We look among 9 crystals of two elements for a longitudinal speed of sound of 3.533 km/s, within 0.400 km/s. The longitudinal speed of sound is computed for a single candidate at a time, using rev-vdW-DF2 in Quantum ESPRESSO.

The table below gives the mean atomic mass of each candidate, which is known in advance.

```
candidate    structure  mean atomic mass (u)
PbS          NiAs type                   120
CO           rock salt                    14
ZnO           P4_2/mnm                    41
BN         zinc blende                    12
BP            wurtzite                    21
InCl              Cmcm                    75
TlI          CsCl type                   166
SiSe2            I-42d                    62
SnS          NiAs type                    75
```

For crystals of two elements, earlier results point one way. When the mean atomic mass is higher, the longitudinal speed of sound is mostly lower. That helps decide which candidate to try.

The search begins with TlI. The calculation gives 2.123 km/s.

To bring the value up, we need a lower mean atomic mass. PbS has 120 u and gives 3.471 km/s.

So the search has found its crystal. It took two runs.